### Ni3Pd3Si2Ge (P-6): adjusting biaxial strain in the (0001) plane to obtain a required volume per atom

For Ni3Pd3Si2Ge (P-6), the question is which biaxial strain in the (0001) plane yields a volume per atom of 12.817 Å³, within 0.010 Å³. The answer is sought through SevenNet-0 calculations performed with SevenNet. The admissible settings are limited to -3, -2, -1 and 0 %.

The first run, at −2 %, gives 12.913 Å³. At this stage the result is too high. It is known that stretching a crystal usually gives it more volume. The search therefore moves to −3 %, where the value is 12.814 Å³. This lies within the tolerance, and the search ends here.